Finding the pressure for a target volume per atom in ZnAu (CsCl type)

For ZnAu (CsCl type), the pressure is varied until the volume per atom reaches 14.3 Å³, within 0.1 Å³. Each value comes from PBEsol in VASP. Runs are restricted to 0, 4, 8 and 12 GPa, and no other settings can be requested.

We start at 0 GPa and obtain 15.3 Å³.
Pressure lowers the volume per atom. With the value so far too high, the search continues at 8 GPa, which yields 14.6 Å³.
From a linear estimate the target lies at about 11.4 GPa. Running at the nearest setting, 12 GPa, yields 14.3 Å³.
The result lies within the tolerance, and the search ends after three runs.

The table below lists all runs described above, in the order in which they were made.

| pressure (GPa) | volume per atom (Å³) |
|---|---|
| 0 | 15.3 |
| 8 | 14.6 |
| 12 | 14.3 |